Search over biaxial strain in the (001) plane for a set in-plane stress of WO3 (ReO3 type)

The question is which biaxial strain in the (001) plane brings the in-plane stress of WO3 (ReO3 type) to -3.5 GPa, within 0.6 GPa. Calculations with PET-OMat-S in UPET 0.3.1 answer it. Runs are possible only at -1, -0.5, +0.5 and +1 %.

First setting: +0.5 %. Result: 3.0 GPa.

So far the result is too high. Since more stretching needs more tensile stress, the next setting is -0.5 %. It gave -3.2 GPa. The value falls inside the tolerance. The search took two runs in all.